The aim was a mean nearest-neighbour distance of 2.6461 Å for Ca3SiGe5 (R3), to within 0.0010 Å, by adjusting the biaxial strain in the (0001) plane. The calculations used PET-MAD-S 1.6 in UPET. No settings other than -2.4, -1.6, -0.8 and 0 % can be used for the runs.

At 0 %, the calculation gives 2.6649 Å. Because stretching a crystal usually moves its atoms apart, and the current value is too high, the appropriate next step is −1.6 %. The run there gives 2.6454 Å. The result is within the tolerance, which ends the search after two runs.